Aim: to find which of 11 crystals of three elements has a minimum direct gap of 2.383 eV, within 0.100 eV. The minimum direct gap is calculated with MGGAC in VASP, one candidate at a time. No relaxation was performed at this stage. The structures had already been relaxed with HSE06.

Below is the known mean atomic mass of every candidate.

| candidate | mean atomic mass (u) |
|---|---|
| LaCuO2 (R-3m) | 58.61 |
| ZnSnP2 (I-42d) | 61.51 |
| Ge2Bi2S5 (Cm) | 80.39 |
| BaAgP (P6_3/mmc) | 92.06 |
| Nb2MoO8 (Cmm2) | 37.25 |
| ZnGeO3 (R-3) | 37.20 |
| Ge2Bi2Te5 (Cm) | 133.47 |
| Li3NbO4 (I-43m) | 22.22 |
| AlCuO2 (P6_3/mmc) | 30.63 |
| Ca2ZrO4 (I4/mmm) | 33.63 |
| Ga2TeSe2 (P1) | 85.00 |

Among crystals of three elements, earlier calculations indicate that a higher mean atomic mass usually goes with a smaller minimum direct gap, and the search is guided accordingly.

1. The calculation of Li3NbO4, as first candidate, yields 4.770 eV.
2. The result exceeds the target. The next candidate therefore has a higher mean atomic mass: Ga2TeSe2 (85.00 u), which gives 2.354 eV.

The result matches the target of 2.383 eV, so this crystal is the one looked for, found after two runs.